A screen of crystals of four elements for a chosen maximum zone-centre phonon frequency without LO shift

We search 11 crystals of four elements for one with a maximum zone-centre phonon frequency without LO shift of 369.86 cm⁻¹ to within 20.00 cm⁻¹, running PBEsol calculations in the unnamed plane-wave code one candidate at a time.

Here is the mean nearest-neighbour distance of each candidate, as found in earlier calculations.

| candidate | mean nearest-neighbour distance (Å) |
|---|---|
| AlGaSbP (R3m) | 2.4370 |
| InAgAuSn (P3m1) | 2.8034 |
| KSrNb2O6 (P4/mmm) | 2.1626 |
| Ag2HIO (Pnma) | 1.8259 |
| MgZr2IN3 (P4/mmm) | 2.2993 |
| LiAl2AgTe4 (I-4) | 2.6526 |
| Ba3Zr2HfO9 (P-3m1) | 2.2566 |
| MnAlNiAu (Pmmm) | 2.6567 |
| Al3NiCuPt (Amm2) | 2.5231 |
| Mg2ZnHgSe4 (P4mm) | 2.6262 |
| AlGa3Bi3P (Pmm2) | 2.6151 |

Earlier results give us a hint for crystals of four elements. Those whose mean nearest-neighbour distance is larger mostly have a maximum zone-centre phonon frequency without LO shift that is lower, so we pick candidates with that in mind.

The first candidate is MnAlNiAu, with a maximum zone-centre phonon frequency without LO shift of 323.95 cm⁻¹.

The value falls short, so we look for a smaller mean nearest-neighbour distance. LiAl2AgTe4 has 2.6526 Å and gives 328.52 cm⁻¹.

We need to go up, so we try a smaller mean nearest-neighbour distance: Mg2ZnHgSe4 at 2.6262 Å, which gives 229.30 cm⁻¹.

The rule of thumb does not hold for Mg2ZnHgSe4, whose result moved away from the target. Other factors besides the mean nearest-neighbour distance matter, so we carry on. With the result below the target, the next choice is AlGa3Bi3P, which has a smaller mean nearest-neighbour distance of 2.6151 Å. Its result is 344.14 cm⁻¹.

Since the result is below the target, we pick a crystal with a smaller mean nearest-neighbour distance, namely Al3NiCuPt (2.5231 Å). It gives 369.00 cm⁻¹.

That matches the target of 369.86 cm⁻¹, so this is the crystal we were looking for, found after five runs.